Selecting among crystals that contain sodium by their minimum direct gap

The aim is to find, among 11 crystals that contain sodium, a crystal whose minimum direct gap is 5.187 eV to within 0.200 eV. Candidates were calculated one after another using HSE06@PBE in GPAW. Before these calculations, all structures were relaxed with PBEsol. For every candidate, the mean atomic mass is known beforehand and given below.

```
candidate                  mean atomic mass (u)
NaLiTa2O6 (Amm2)                          48.78
Na3AsS3 (R3c)                             34.30
NaInS2 (R-3m)                             50.48
NaTlPb2I6 (P4/mmm)                       140.32
NaAsSe2 (R-3m)                            63.96
NaTlI2 (P4/mmm)                          120.29
NaPbI3 (cubic perovskite)                122.18
Na2PNO6 (Pm)                              18.70
Na4H3F (P4/mmm)                           14.25
Rb2NaInF6 (Fm-3m)                         42.27
Na2Cd3Se4 (P-43m)                         77.68
```

Within crystals that contain sodium, the mean atomic mass and the minimum direct gap have mostly moved in opposite directions in earlier results, those with a higher mean atomic mass having a smaller minimum direct gap. The next candidate is chosen accordingly.

The first candidate is NaAsSe2, whose minimum direct gap comes out as 1.877 eV.

The next candidate is Na4H3F, selected for its lower mean atomic mass of 14.25 u, since the previous value was too low. Its result is 5.879 eV.

The last two results define a straight line. It reaches the target at a mean atomic mass of about 22.85 u. Among those left, Na2PNO6 is closest, at 18.70 u, and gives 5.203 eV.

This crystal meets the target within the tolerance and is the one sought.